### Screening crystals with the half-Heusler structure for one particular band gap

The task is to find, among 15 crystals with the half-Heusler structure, one with a band gap of 1.24 eV, give or take 0.20 eV. Each candidate is calculated in turn with HSE06 in VASP. These calculations start from structures relaxed with PBEsol. We already know the mean atomic mass of all candidates. Here it is:

```
candidate  mean atomic mass (u)
LuPtBi                      193
TiPtSi                       90
HfPdGe                      119
LaNiSb                      106
CaHF                         20
NaAgO                        49
SrHF                         36
ZrPtGe                      120
KNaSe                        47
LiZnAs                       49
HfAlAu                      134
RbNaTe                       79
ZrCoAs                       75
ZrPtSi                      105
LuNiBi                      148
```

The choice of candidates draws on a trend seen in crystals with the half-Heusler structure. There, a higher mean atomic mass mostly goes with a smaller band gap.

The search opens with LuNiBi. Its band gap is 0.21 eV.

That is too low, so the next candidate should have a lower mean atomic mass. The choice is ZrPtGe, whose mean atomic mass is 120 u. It gives 1.63 eV.

Following a straight line through the last two points leads to a mean atomic mass of about 128 u. Among the remaining crystals, HfAlAu is closest, at 134 u. It yields 0.98 eV.

What the search needed was a crystal with a mean atomic mass between 120 u and 134 u. Both the results so far and the rule guiding the search point to that range. Among the candidates not yet tried, none lies inside it. HfAlAu came nearest, with 0.98 eV.